### Dependence of the volume per atom of CaAlSiH (P3m1) on biaxial strain in the (0001) plane

For CaAlSiH (P3m1), the biaxial strain in the (0001) plane is sought at which the volume per atom equals 16.251 Å³, with a tolerance of 0.030 Å³. The values are obtained from calculations with PBEsol in ABINIT. The set of permitted settings comprises -3, -2, -1 and 0 % and nothing beyond these.

The search begins at 0 %, where the result is 16.760 Å³. It is known that stretching a crystal usually gives it more volume. As the value at this stage is too high, the search proceeds to −2 %, which gives 16.419 Å³. According to a linear estimate from the last two runs, the target lies at about −3.0 %. The calculation is carried out at −3 %, the nearest available setting, and produces 16.244 Å³. With this result the target of 16.251 Å³ is met within the tolerance, and the search is complete.